Finding the thickness of a film with (11-20) faces that gives ZrNbN2 (P-6m2) a set mean nearest-neighbour distance

The mean nearest-neighbour distance of ZrNbN2 (P-6m2) depends on the thickness of a film with (11-20) faces. We look for the setting that gives 2.1008 Å, within 0.0050 Å. Each run uses PBE in the unnamed code. We can run the calculation only at 4.6, 6.1, 7.7 and 9.2 Å.

We start at 4.6 Å. The result is 2.0464 Å. With the first run placed at the extreme end of the range and its result too low, the search could only move in one direction. 6.1 Å was therefore tried next, giving 2.1008 Å. That is close enough to 2.1008 Å, and we stop here after two runs.